Selecting from films with (11-20) faces that contain nitrogen on the basis of minimum direct gap

Among 8 films with (11-20) faces that contain nitrogen, the aim is to find one with a minimum direct gap of 0.70 eV, within 0.06 eV, by calculating the minimum direct gap with PBEsol in the unnamed plane-wave code for one candidate after another.

Earlier calculations provide the mean nearest-neighbour distance for every candidate, as collected in the following table.

```json
[
  {"candidate": "Al3GaP2N2(11-20)", "crystal structure": "P3m1", "film": "3.5 Å", "mean nearest-neighbour distance (Å)": 1.983},
  {"candidate": "AlInSbN(11-20)", "crystal structure": "P3m1", "film": "3.9 Å", "mean nearest-neighbour distance (Å)": 2.065},
  {"candidate": "Mg3N2(11-20)", "crystal structure": "R-3c", "film": "5.4 Å", "mean nearest-neighbour distance (Å)": 2.022},
  {"candidate": "Al2InAsN2(11-20)", "crystal structure": "P3m1", "film": "3.5 Å", "mean nearest-neighbour distance (Å)": 1.943},
  {"candidate": "Sc2AlInN4(11-20)", "crystal structure": "R-3m", "film": "7.9 Å", "mean nearest-neighbour distance (Å)": 2.078},
  {"candidate": "GaIn3AsN3(11-20)", "crystal structure": "P3m1", "film": "3.6 Å", "mean nearest-neighbour distance (Å)": 2.044},
  {"candidate": "In4As2PN(11-20)", "crystal structure": "R3m", "film": "8.1 Å", "mean nearest-neighbour distance (Å)": 2.407},
  {"candidate": "Hf2CN4(11-20)", "crystal structure": "P-3m1", "film": "7.0 Å", "mean nearest-neighbour distance (Å)": 1.687}
]
```

For films with (11-20) faces that contain nitrogen, earlier results indicate that the minimum direct gap is mostly smaller where the mean nearest-neighbour distance is larger. The search uses this as a guide. First comes Al3GaP2N2(11-20), with a minimum direct gap of 2.62 eV. Too high a result calls for a larger mean nearest-neighbour distance, and In4As2PN(11-20), with 2.407 Å, gives 0.68 eV. The crystal thus meets the target within the tolerance, and the search ended.